At which pressure does the change in volume per atom of LiInO2 (P4/mmm) reach −7.40 %, within 0.50 %? I answer this question with calculations using rev-vdW-DF2 in Quantum ESPRESSO 7.5. The available data are limited to the settings 5, 10, 15 and 20 GPa.

The run at 20 GPa, with which I began, gives −10.89 %. I began at one end of the range of settings, and the result there was too low. All remaining candidates lie on the opposite side, so the second run uses 15 GPa. It gives −8.72 %. From the last two runs, a linear estimate puts the target at roughly 12.0 GPa. At 10 GPa, the nearest available setting, the result is −6.24 %. I have to conclude that none of the available settings is within the tolerance. The results for the neighbours 10 GPa and 15 GPa bracket the target of −7.40 %. Of these, 10 GPa comes closest, giving −6.24 %. A straight line through the two results would meet the target at roughly 12.3 GPa.